# Screening crystals of space group R3m by density

Using GFN1-xTB in tblite, we calculate the density of 12 crystals of space group R3m one at a time until one lies within 0.09 g/cm³ of 3.16 g/cm³.

For guidance we use the mean atomic mass, which is known for all candidates:

```
candidate     mean atomic mass (u)
B8As3PN4                      24.9
Al5Ga3B2As10                  55.7
Ge9Pb                         86.1
Si7Ge3Sn4                     63.5
Ga5As2P2N                     57.4
Si4Ge2PbC3                    50.1
Al2In3As3P2                   68.5
TiSi6C7                       21.5
WSe2                         113.9
Al2In2SbAs3                   78.8
Al2GaInAs2P2                  56.3
SiC3                          16.0
```

For crystals of space group R3m, earlier results link a higher mean atomic mass to a higher density in most cases. The choice of candidates follows this rule.

The search begins with B8As3PN4, which gives 4.33 g/cm³.

This is too high, so the next candidate has a lower mean atomic mass: SiC3, with 16.0 u. It gives 3.21 g/cm³.

With this result the target of 3.16 g/cm³ is met, and the search among the crystals is complete.